### Which biaxial strain in the (110) plane gives the wanted band gap for AlBP2 (P-4m2)

The band gap of AlBP2 (P-4m2) should come to 0.45 eV, within 0.01 eV. The question is which biaxial strain in the (110) plane achieves this. Runs with PBEsol in Quantum ESPRESSO 7.5 are used to find out. Settings are fixed in advance. They are -2.25, -1.5, -0.75 and 0 %, and runs are possible at these only.

A first calculation at 0 % gives 0.50 eV. Run one sat at the edge of the available settings. It came out too high. The remaining candidates all lie on one side. Next is -0.75 %. Its value is 0.44 eV. This lies within the tolerance. The search took two runs.